This search goes through 9 crystals that contain carbon to find a longitudinal speed of sound of 7.154 km/s within 0.100 km/s. The calculations use PET-MAD-S 1.6 in UPET, one candidate at a time. The mean nearest-neighbour distance of each candidate is known from earlier calculations. The values are listed below.

```
candidate         mean nearest-neighbour distance (Å)
NbVCO (P3m1)                                     2.12
Ta2C (P-31m)                                     2.17
Hf4BC3 (Pm-3m)                                   2.34
Si9GeC4 (Cm)                                     1.95
Hf2Ti6CN3 (C2/m)                                 2.12
Nb6CN5 (P2/m)                                    2.18
TiNbC2 (P4/mmm)                                  2.21
Ba2Ag2CS (P-6m2)                                 2.71
Si2Ge2SnC (Cm)                                   2.14
```

We rely on a trend found in earlier results for crystals that contain carbon. A larger mean nearest-neighbour distance there mostly comes with a lower longitudinal speed of sound. This trend informs which candidate to try. For Si2Ge2SnC, the first candidate, the longitudinal speed of sound is 5.742 km/s. The value lies below the target. The next choice is Si9GeC4, with a smaller mean nearest-neighbour distance of 1.95 Å. It gives 8.957 km/s. Since the value is too high, NbVCO is taken next for its larger mean nearest-neighbour distance of 2.12 Å. The result is 7.189 km/s. This crystal is the one that was sought. Its value matches the target of 7.154 km/s within the tolerance.